Reaching a chosen density in TaBiTe4 (Pmn2_1) by adjusting biaxial strain in the (001) plane

Our aim is to tune the biaxial strain in the (001) plane until the density of TaBiTe4 (Pmn2_1) equals 8.386 g/cm³ within 0.010 g/cm³, with every step computed using CHGNet 0.3.0+D3(BJ) in the chgnet package. The settings available for the runs are limited to -1.6, -0.8, 0, +0.8 and +1.6 %.

We begin at 0 %, where the calculation yields 8.356 g/cm³.

The result up to this point is too low. It is known that stretching a crystal usually lowers its density, so the setting has to be shifted accordingly, and with −0.8 % the calculation gives 8.412 g/cm³. The search ends without a suitable setting. The results for the neighbouring settings −0.8 % and 0 % lie on either side of the target of 8.386 g/cm³, but neither falls within the tolerance. The closer of the two is −0.8 %, with 8.412 g/cm³, and a straight line between the two results would reach the target at about −0.43 %.